**The volume per atom of Ir (fcc) as a function of strain along [110] under uniaxial stress**

At which strain along [110] under uniaxial stress does the volume per atom of Ir (fcc) reach 14.22 Å³, within 0.01 Å³? This is answered here by calculations with r2SCAN in the unnamed code. For reference, the available settings are -0.8, 0, +0.8 and +1.6 %, and no others.

At 0 %, the first calculation yields 14.20 Å³. So far the result is too low, and stretching a crystal usually gives it more volume. The search therefore continues with +1.6 %, and the value becomes 14.32 Å³. Between 0 % and +1.6 % the value passes the target, so +0.8 % is tried next and gives 14.26 Å³. No setting meets the target of 14.22 Å³. The neighbouring settings 0 % and +0.8 % give results on either side of it, and both fall outside the tolerance. Of these, 0 % comes closest at 14.20 Å³. Interpolating linearly, the target would be reached at about +0.27 %.